Searching films that contain scandium for a target band gap

We sought to identify which of 11 films that contain scandium has a band gap of 1.749 eV, to within 0.070 eV, by calculating the band gap of one candidate at a time with PBEsol in Quantum ESPRESSO. Values of mean nearest-neighbour distance for each candidate, taken from earlier calculations, are listed below.

```
candidate      crystal structure                    film  mean nearest-neighbour distance (Å)
ScGaN2(010)               Pmc2_1                  11.8 Å                                 1.98
Sc5GaN6(010)                C2/m                  14.1 Å                                 2.13
ScS(001)               rock salt                   7.7 Å                                 2.49
ScBC(11-20)             P6_3/mmc                   8.7 Å                                 1.89
ScBi(001)              rock salt                   9.0 Å                                 2.91
Sc2Ga3N5(110)                  –  8 Å, Sc at the surface                                 2.07
ScInN2(11-20)               R-3m                   4.9 Å                                 2.19
ScNbO4(001)                 P2/c                   5.1 Å                                 1.89
YSc4N5(100)                 I4/m                   3.6 Å                                 2.09
ScInO3(11-20)               P3m1                  10.1 Å                                 2.05
ScRh(110)              CsCl type                   9.0 Å                                 2.69
```

For films that contain scandium, previous calculations indicate that those with a larger mean nearest-neighbour distance mostly have a smaller band gap, and the next candidate was chosen on this basis. The initial candidate was ScNbO4(001), whose band gap came out at 2.848 eV. Since the value was too high, Sc5GaN6(010) was calculated next, its mean nearest-neighbour distance of 2.13 Å being larger. The result was 0.449 eV. A linear estimate based on the two latest results puts the target near a mean nearest-neighbour distance of 2.00 Å. The nearest remaining candidate is ScGaN2(010), with 1.98 Å, which yielded 1.707 eV. As the value lies within the tolerance, this is the crystal sought, found after three runs.